# Finding the biaxial strain in its plane at which SnS2 (single layer) reaches a target electron affinity

To answer at which biaxial strain in its plane the electron affinity of SnS2 (single layer) reaches 5.31 eV within 0.01 eV, runs with PBEsol in GPAW are carried out. Within this work, runs are possible at 0, +1, +2 and +4 % and at no other settings.

Starting at 0 %, the calculation gives 5.21 eV.

Because the opening run already used the outermost setting and came out too low, the search could move in one direction only. The next run used +1 %, with the result 5.26 eV.

From a straight line through the last two points, about +2.0 % should reach the target. Running at the nearest setting, +2 %, gives 5.31 eV.

Here the tolerance is met, and the search stops after three runs in total.

All of the runs described so far are summarised below, in the sequence in which they were performed.

| strain (%) | electron affinity (eV) |
|---|---|
| 0 | 5.21 |
| 1 | 5.26 |
| 2 | 5.31 |